Which pressure brings the volume per atom of TiMoTe2Se2 (Pm) to 21.935 Å³, within 0.050 Å³? Calculations with PBE+D3(BJ), carried out in GPAW 26.7.0, settle this. Calculations can be run only at the settings 0, 0.5, 1 and 1.5 GPa.

At 0 GPa, the calculation yields 22.314 Å³. The value so far is too high. It is known that pressure lowers the volume per atom. The next setting is therefore 1 GPa, on the side this points to. It gives 21.833 Å³.

The target is enclosed by the runs at 0 GPa and 1 GPa. At 0.5 GPa, inside that range, the value is 22.063 Å³. No available setting meets the target of 21.935 Å³. The two neighbouring settings 0.5 GPa and 1 GPa give results on either side of it. Both miss the tolerance. The nearest result is that of 1 GPa, which gives 21.833 Å³. Linear interpolation places the target at about 0.78 GPa.